How the biaxial strain in the (010) plane is chosen to give Si7Ge3 (R3m) a wanted density

Here it is shown how the biaxial strain in the (010) plane can be found at which the density of Si7Ge3 (R3m) equals 3.39 g/cm³ to within 0.01 g/cm³. Each run is a calculation with Tersoff in LAMMPS. Calculations can be run only at the following settings: -1.6, -0.8, 0, +0.8 and +1.6 %.

The first run is made at +0.8 %, and a value of 3.28 g/cm³ is obtained. A value that is too low has been obtained. As stretching a crystal usually lowers its density, the next run is made at 0 %. This run yields 3.31 g/cm³. By a linear estimate through the last two points, about -2.13 % would be needed. The run is therefore made at -1.6 %, the nearest available setting, and gives 3.39 g/cm³. The target is therefore met within the tolerance, and the search ends here after three runs.

All runs described above are listed in the table below, in the order in which they were made.

| strain (%) | density (g/cm³) |
|---|---|
| 0.8 | 3.28 |
| 0 | 3.31 |
| -1.6 | 3.39 |